# Which strain along [1-100] under uniaxial stress gives SrGa2 (P6/mmm) the minimum optical phonon frequency I wanted

Here the goal is a minimum optical phonon frequency of 79.0 cm⁻¹ for SrGa2 (P6/mmm), to within 2.0 cm⁻¹, by adjusting the strain along [1-100] under uniaxial stress. I did the calculations with optB88-vdW in CP2K. The only settings I can do runs at are -4.5, -3, -1.5 and 0 %.

At 0 % the first calculation gives 67.1 cm⁻¹.

A run at one limit of the range gave a value that is too low. The search can only move inward from there. Next comes −3 %, with a result of 85.4 cm⁻¹.

The straight line through the last two results hits the target around −2.0 %. The closest setting is −1.5 %, and that gives 79.2 cm⁻¹.

That meets the target within the tolerance, after three runs.